Which of these 9 crystals that contain magnesium has a minimum direct gap of 0.872 eV, within 0.100 eV? The minimum direct gap is calculated with PBEsol in Quantum ESPRESSO, one candidate at a time. The mean atomic mass is already known for every candidate and is listed below.

| candidate | mean atomic mass (u) |
|---|---|
| MgHg2PbTe4 (R3m) | 142.9 |
| MgHgTe2 (P6_3mc) | 120.0 |
| Mg4Si2GeSnO12 (P1) | 26.8 |
| Mg4AsBr5 (P-62m) | 57.2 |
| Mg2Zn2SiGeO8 (Cm) | 29.1 |
| MgCd4Te5 (I-4m2) | 111.2 |
| LaMg2TaO6 (R-3) | 46.4 |
| Mg3Cd2O5 (I-4m2) | 37.8 |
| SrMg2P2 (P-3m1) | 39.6 |

Since earlier results for crystals that contain magnesium show a higher mean atomic mass mostly going with a smaller minimum direct gap, the search follows that pattern when choosing candidates.

The search begins with Mg2Zn2SiGeO8, at 2.163 eV. That is too high, so next comes a crystal with a higher mean atomic mass: Mg4AsBr5, at 57.2 u. It gives 1.916 eV. The result is above the target, so the next candidate should have a higher mean atomic mass. MgCd4Te5, with 111.2 u, comes out at 0.924 eV. That fits, so the search stops with this crystal.